**Tuning the volume per atom of ScBe5 (P6/mmm) by biaxial strain in the (0001) plane**

Goal: find the biaxial strain in the (0001) plane that brings the volume per atom of ScBe5 (P6/mmm) to 10.13 Å³ within 0.01 Å³, using PET-MAD-S 1.6 calculations in UPET. I can run the calculation at -1.5, -1, -0.5 and 0 % and at no other setting.

A first calculation at -1 % yields 10.22 Å³. It is known that stretching a crystal usually gives it more volume. The value I have is too high, so I stepped to -1.5 % on the appropriate side and obtained 10.13 Å³. That meets the target within tolerance. I ended the search after two runs.